The pressure at which Cu2Ag3AuSn2 (Amm2) reaches a target change in volume per atom

We determine the pressure for which the change in volume per atom of Cu2Ag3AuSn2 (Amm2) equals -7.7 % within 0.4 %, and we do so by running PBE calculations in SIESTA 5.4.2. Our runs are limited to the settings 5, 10, 15 and 20 GPa.

The first run, at 5 GPa, gives -4.4 %. I start at one end of the range, and the result is too high. This leaves settings on one side only. With 15 GPa, the value becomes -10.7 %. We fit a straight line to the last two runs and find the target at roughly 10.2 GPa. Running at 10 GPa, the nearest available setting, gives -7.9 %. This meets the target of -7.7 % within the tolerance, and the search finishes after three runs.

The following table summarises each run of this search in the order it takes place.

| pressure (GPa) | change in volume (%) |
|---|---|
| 5 | -4.4 |
| 15 | -10.7 |
| 10 | -7.9 |